Question: which share of Cu replaced by Cd gives Th2Cu (I4/mcm) a density of 11.16 g/cm³, to within 0.04 g/cm³? Runs with the unnamed code at the r2SCAN level settle it. No setting other than 0, 25, 50, 75 and 100 % can be run.

At 0 %, the starting value is 11.49 g/cm³. Since the first run was already at an end of the range and came out too high, all remaining settings lie on one side. 25 % is next and gives 11.28 g/cm³. From a straight line through the last two runs, the estimate is 39 %. The run at 50 %, nearest to it, gives 11.07 g/cm³. No available setting reaches 11.16 g/cm³ within tolerance. It lies between the results for the neighbours 25 % and 50 %, of which 50 % is closer, with 11.07 g/cm³. A straight line between them gives about 39 %.